The task: among 15 crystals of four elements, find one with a minimum direct gap of 0.81 eV, within 0.20 eV. Each candidate takes an LDA calculation in GPAW, run one after another. The structures themselves were relaxed with PBEsol, not with the method used for the values.

The mean atomic mass of every candidate is already known:

<table>
<tr><th>candidate</th><th>structure</th><th>mean atomic mass (u)</th></tr>
<tr><td>BaCuTeF</td><td>P4/nmm</td><td>86.9</td></tr>
<tr><td>Cs2CdTe2O6</td><td>R-3m</td><td>66.3</td></tr>
<tr><td>CaZnC2O6</td><td>R-3</td><td>22.5</td></tr>
<tr><td>Ti2SnPb3O9</td><td>P4/mmm</td><td>65.3</td></tr>
<tr><td>K3NaS2O8</td><td>P-3m1</td><td>23.7</td></tr>
<tr><td>Al3Ga2InN6</td><td>P3m1</td><td>34.9</td></tr>
<tr><td>AlIn2SbP2</td><td>I-4m2</td><td>73.4</td></tr>
<tr><td>NbPb2SbO6</td><td>Amm2</td><td>72.5</td></tr>
<tr><td>Al2GaIn2P5</td><td>C2</td><td>50.8</td></tr>
<tr><td>Mg2Zn2SeS3</td><td>P3m1</td><td>44.3</td></tr>
<tr><td>RbLaSn2O6</td><td>I-42m</td><td>55.8</td></tr>
<tr><td>NbVAg2O6</td><td>Fm-3m</td><td>45.6</td></tr>
<tr><td>YAl4Ga3N8</td><td>Pm</td><td>32.4</td></tr>
<tr><td>AlIn3SbP3</td><td>R3m</td><td>73.3</td></tr>
<tr><td>AlAuTeS</td><td>I2_12_12_1</td><td>95.9</td></tr>
</table>

In earlier results for crystals of four elements, the minimum direct gap mostly falls as the mean atomic mass rises, so a higher mean atomic mass points to a smaller minimum direct gap. This guides our choice.

1. The calculation for Al3Ga2InN6, the first candidate, gives 1.24 eV.
2. That is too high, so the next crystal should have a higher mean atomic mass: Mg2Zn2SeS3, with 44.3 u. It gives 1.88 eV.
3. The result for Mg2Zn2SeS3 moved away from the target, against the rule of thumb, so mean atomic mass is not all that counts. We continue the search. To come down, we choose Ti2SnPb3O9, whose mean atomic mass is higher, at 65.3 u. Its result is 1.69 eV.
4. This lies above the target. A crystal with a higher mean atomic mass comes next, namely AlIn2SbP2 (73.4 u), and the result is 0.29 eV.
5. Fitting a straight line to the last two points suggests a mean atomic mass of about 70.4 u. The candidate closest to that is NbPb2SbO6 (72.5 u): 0.84 eV.

This crystal meets the target within the tolerance, and the search ends after five runs.